Tuning the volume per atom of ZnFeSe2 (P-4m2) by strain along [001] under uniaxial stress

The aim was to find the strain along [001] under uniaxial stress at which ZnFeSe2 (P-4m2) has a volume per atom of 21.04 Å³, to within 0.03 Å³, using rev-vdW-DF2 calculations in VASP. Calculations are available only at -2, -1, 0, +1 and +2 %, so the answer is limited to these settings.

At 0 %, the starting point, the result is 21.14 Å³. The value so far is too high, and since stretching a crystal usually gives it more volume, the next run moved to -2 %, which gave 20.90 Å³.

A linear estimate from the last two runs points to about -0.8 %. We used -1 %, as near to this as possible, and found 21.02 Å³. The target, 21.04 Å³, is thus reached within the tolerance after three runs, and the search ends.

All of these runs are collected in the following table in the order in which they were carried out.

\begin{tabular}{lr}
\hline
strain (\%) & volume per atom (Å³) \\
\hline
0 & 21.14 \\
-2 & 20.90 \\
-1 & 21.02 \\
\hline
\end{tabular}